For CaZnO2 (P3m1), the question is which biaxial strain in the (11-20) plane gives a band gap of 3.256 eV within 0.004 eV. It is answered with HSE06 calculations, run in the unnamed code. Structural relaxation had been done earlier, with LDA. Only the settings -4.5, -3, -1.5 and 0 % are available for runs.

The result of the first run, at 0 %, is 3.305 eV.

The search began at the edge of the available settings, where the result came out too high. This leaves one direction open, and the run with −3 % gives 3.255 eV. Since this falls within the tolerance, the search is complete after two runs.